Density of BAs (zinc blende) as a function of biaxial strain in the (001) plane

At which biaxial strain in the (001) plane does the density of BAs (zinc blende) come to 5.09 g/cm³, within 0.01 g/cm³? Calculations with PBE+D4 in CP2K are used to answer this. Only the following settings can be computed: 0, +1, +2 and +3 %.

Starting at 0 %, the result is 5.24 g/cm³. The next run uses +1 % and gives 5.16 g/cm³. It was chosen because the value so far is too high and stretching a crystal usually lowers its density. Fitting a straight line to the last two results puts the target near +1.9 %. The run is made at +2 %, the nearest available setting, giving 5.09 g/cm³. The result lies close enough to the target of 5.09 g/cm³, so no further run is needed.